We want to find, among 10 crystals that contain copper, a crystal with a band gap of 0.76 eV, allowing 0.02 eV either way. The band gap is calculated one candidate after another with RPBE+D3 in GPAW 26.7.0. We start from structures that had already been relaxed with PBE. For each candidate we already know the mean atomic mass, as shown in the following table.

```
candidate       structure  mean atomic mass (u)
AlCu               P4/mmm                  45.3
MgCuPI             P4/mmm                  61.4
GaInCu2O4           P-6m2                  47.0
AlCu                 R-3m                  45.3
Cu2PbPN            P4/mmm                  75.9
InCuO2           P6_3/mmc                  52.6
GaInCu2O4           P-3m1                  47.0
MgCuPBr            P4/mmm                  49.7
GaCuO2           P6_3/mmc                  41.3
Al2GaIn3Cu6O12      P-31m                  43.4
```

Earlier results for crystals that contain copper show that mean atomic mass and band gap mostly move in opposite directions, so that a higher mean atomic mass tends to go with a smaller value of band gap. We use this to guide the choice among the candidates.

1. The first candidate is GaInCu2O4 (P-6m2), and its band gap comes out as 0.34 eV.
2. The value lies below the target, so the next candidate should have a lower mean atomic mass. We take Al2GaIn3Cu6O12, with 43.4 u, and obtain 0.62 eV.
3. The straight line through the two latest results meets the target at a mean atomic mass of about 41.6 u. Among the remaining crystals GaCuO2, with 41.3 u, is closest, and its result is 0.77 eV.

With this result the search ends, since the crystal matches the target of 0.76 eV.